# Finding the biaxial strain in the (001) plane at which Ti2Pt2SiGe (P-4m2) has a given mean nearest-neighbour distance

Find the biaxial strain in the (001) plane for which the mean nearest-neighbour distance of Ti2Pt2SiGe (P-4m2) equals 2.5691 Å, within 0.0008 Å. The calculations use PW91 and run in SIESTA. Calculations are available only at -0.75, 0, +0.75 and +1.5 %.

First, a run at +1.5 %. This gives 2.5799 Å. We have a value that is too high. It is known that stretching a crystal usually moves its atoms apart. This points to +0.75 % as the next setting. That run gives 2.5743 Å. The last two runs define a straight line. On it, the target lies at roughly +0.05 %. The closest setting we can use is 0 %, which gives 2.5690 Å. This is within the tolerance, so the search ends.